We search 12 crystals that contain zinc for one with a maximum zone-centre phonon frequency without LO shift of 508.28 cm⁻¹, within 20.00 cm⁻¹. Each candidate is calculated separately with PET-OMat-S in UPET. The mean atomic mass of each candidate is already known:

```
candidate,structure,mean atomic mass (u)
La2ZnRh,P4/mmm,112
MgZnO2,P-4m2,30
Sm2VZnO6,P4/mmm,51
Zn6Ni5Au,Pmmm,74
Zn5HgTeSe5,P3m1,87
La2TiZnO6,P4/mmm,49
Zn2SiSnP4,I-4,50
ZnNiAuPt,F-43m,129
ZnHgSnTe3,Imm2,128
ZnAu2SnTe4,I-42m,136
MgZnCd2S4,Pm,55
Zn5CuO6,P3m1,41
```

Earlier results for crystals that contain zinc show that a higher mean atomic mass mostly goes with a lower maximum zone-centre phonon frequency without LO shift. This guides the choice. We start with Zn2SiSnP4, which gives 443.32 cm⁻¹. Since the result is too low, the next candidate has a lower mean atomic mass: Zn5CuO6, at 41 u, giving 515.61 cm⁻¹. This is the crystal we wanted. We stop here.